# A target volume per atom among crystals of two elements

The question is which of 11 crystals of two elements has a volume per atom of 13.160 Å³, within 0.600 Å³. We calculate the volume per atom with r2SCAN+SOC in the unnamed plane-wave code, one candidate at a time.

What we already know for every candidate is the mean atomic mass, listed here.

| candidate | mean atomic mass (u) |
|---|---|
| NbCu (NiAs type) | 78.2 |
| WB3 (R-3m) | 54.1 |
| PbS (rock salt) | 119.6 |
| RuPb2 (P4/mmm) | 171.8 |
| NbN (WC type) | 53.5 |
| AlCu (P4/mmm) | 45.3 |
| GeC (zinc blende) | 42.3 |
| CeIr5 (P6/mmm) | 183.5 |
| CaF2 (fluorite) | 26.0 |
| Al7Ag (Fm-3m) | 37.1 |
| AsF3 (Fm-3m) | 33.0 |

For crystals of two elements, the mean atomic mass and the volume per atom have mostly risen together in earlier results: a higher mean atomic mass, a larger volume per atom. That tells us where to look next.

Let's begin with CeIr5. Its volume per atom is 17.357 Å³. Since that's too high, we look for a lower mean atomic mass. For PbS the mean atomic mass is 119.6 u, and the result is 26.498 Å³. The rule of thumb doesn't hold for PbS: the result got further from the target, so other things matter besides the mean atomic mass. We're over the target, so the next candidate should have a lower mean atomic mass. CaF2 has 26.0 u, and it comes out at 13.406 Å³. Since the result is within the tolerance of the target value, this is the crystal we wanted.